### Which of the crystals of space group P-1 has the wanted Young's modulus

Among 14 crystals of space group P-1, which has a Young's modulus of 262 GPa? We accept a deviation of 10 GPa. The Young's modulus comes from PET-OMat-S calculations in UPET, one candidate at a time. From earlier calculations, the candidates have these volumes per atom:

```
candidate       volume per atom (Å³)
Ir2WMoO8                        11.5
CoCuAs4                         17.7
TaNbMo2O8                       11.4
Ta2NbVSe8                       22.2
ScAlBr4Cl2                      26.7
FeCuRh2F12                      12.6
Rb3Ag2AuC6N6                    27.7
ScAlBr2Cl4                      25.1
AgAuPt3                         16.4
ZrHfTi2Si4                      16.3
Sc6Al3GaIn2N12                  10.9
Rb3AgAu2C6N6                    27.6
MnCuRh2F12                      13.0
PdBiSb                          24.9
```

For crystals of space group P-1, earlier results show that a larger volume per atom mostly goes with a lower Young's modulus. This guides the choice. First comes ScAlBr2Cl4, with a result of 51 GPa. The value is too low. Next comes Sc6Al3GaIn2N12, whose volume per atom is smaller, at 10.9 Å³. It gives 288 GPa. A straight line through the last two results puts the target at a volume per atom of about 12.5 Å³. The closest remaining candidate is FeCuRh2F12, at 12.6 Å³. It gives 67 GPa. With a straight line through the last two results, we expect the target near a volume per atom of 11.1 Å³. We take TaNbMo2O8 (11.4 Å³) and get 262 GPa. That matches the target of 262 GPa. The search ends here.